At which biaxial strain in its plane does the film height of TaInPCl (single layer) reach 5.737 Å, within 0.006 Å? We answer this with a series of LDA calculations in GPAW 26.7.0. Runs were possible at -1.5, 0, +1.5 and +3 % and at no other settings, which limits the question to these points.

A first calculation at 0 % gives 5.819 Å. The result lies above the target, and with only one run the direction is unknown, so a second run follows at -1.5 %, giving 5.859 Å. A linear estimate from the last two runs points to about +3.1 %, so we run at +3 %, the closest available setting, and obtain 5.739 Å. That is close enough to the target of 5.737 Å, and the search is complete after three runs.